The question for MgZnO2 (R-3m) is at which strain along [0001] under uniaxial stress its band gap reaches 2.641 eV, within 0.010 eV. We answer it with PBE+D3 calculations in SIESTA 5.4.2. The calculations can be done at -1.2, 0, +1.2 and +2.4 % and at no other settings.

At 0 %, the starting point, the result is 2.577 eV. The value is below the target. With only one point we cannot yet see the direction, so the next run was at +1.2 %, giving 2.503 eV.

A linear estimate from the two most recent runs gives about -1.0 %. The nearest available setting is -1.2 %, which yields 2.647 eV. That result falls inside the tolerance, and the search ends after three runs.